We look for the biaxial strain in the (001) plane that gives InCoCuSb (Pmn2_1) a density of 8.120 g/cm³, to within 0.020 g/cm³, using PBE in the unnamed code. The only settings we can calculate are -1.2, 0, +1.2 and +2.4 %.

Starting point 0 %. Result: 8.225 g/cm³. So far the value is too high, and stretching a crystal usually lowers its density. This points to +2.4 % as the next setting. It gives 8.024 g/cm³.

The linear estimate from the last two runs points to +1.3 %. We run at +1.2 %, the closest setting we have, and get 8.122 g/cm³. The value is close enough to 8.120 g/cm³, so the search closes after three runs.